To find a crystal with an in-plane Young's modulus of 74.2 N/m, within 3.0 N/m, among 16 sheets that contain selenium, we calculate the in-plane Young's modulus of the candidates one by one, with PET-MAD-S 1.6 in UPET 0.3.1. Earlier calculations give the mean nearest-neighbour distance of each candidate, as listed below.

| candidate | mean nearest-neighbour distance (Å) |
|---|---|
| Mo3Se2S4 | 2.435 |
| ReTeSe | 2.566 |
| HfSe2 | 2.670 |
| Ga2SeS | 2.402 |
| TiSeS | 2.462 |
| Ga2In2TeSe3 | 2.586 |
| Zr2SeS3 | 2.590 |
| MoSe2 | 2.532 |
| Sn2Pb2Se3S | 2.700 |
| PtSeS | 2.434 |
| Sc2Te2Se | 2.837 |
| Ga6TeSe3S2 | 2.429 |
| PtSe2 | 2.521 |
| Mo2SeS3 | 2.431 |
| Ga6Te2Se3S | 2.454 |
| Al2TeSe | 2.523 |

In earlier results for sheets that contain selenium, the mean nearest-neighbour distance and the in-plane Young's modulus mostly move in opposite directions: a larger mean nearest-neighbour distance tends to come with a lower in-plane Young's modulus. This informs which candidate we take.

We start with PtSeS, which gives 64.8 N/m.

Since the value is too low, we pick a candidate with a smaller mean nearest-neighbour distance. That is Ga2SeS, at 2.402 Å, which yields 78.6 N/m.

If we draw a straight line through the last two results, the target falls at a mean nearest-neighbour distance of roughly 2.412 Å. The closest candidate left is Ga6TeSe3S2, at 2.429 Å, which yields 72.9 N/m.

With this crystal the target of 74.2 N/m is met, and the search ends after three runs.